We ask at which biaxial strain in the (0001) plane the band gap of Zn2GeSnO6 (R3) reaches 1.30 eV, within 0.01 eV. PBEsol calculations in GPAW 26.7.0 answer this. Calculations are available only at -1.6, -0.8, 0, +0.8 and +1.6 %.

A first run at 0 % yields 1.39 eV. The result is too high. To find the direction, we run at −0.8 % and obtain 1.43 eV. Drawing a straight line through the last two results points to about +1.80 %. At the nearest setting, +1.6 %, the result is 1.27 eV. A linear estimate from the last two runs gives about +1.15 %. We run at +0.8 %, the closest setting, and obtain 1.34 eV. Between the neighbouring settings +0.8 % and +1.6 %, the result passes through the target of 1.30 eV. Neither setting is within the tolerance. The nearest result is 1.27 eV at +1.6 %. By linear interpolation, the target would be reached at about +1.26 %.

The table below lists all runs in the order in which they were made.

| strain (%) | band gap (eV) |
|---|---|
| 0 | 1.39 |
| −0.8 | 1.43 |
| 1.6 | 1.27 |
| 0.8 | 1.34 |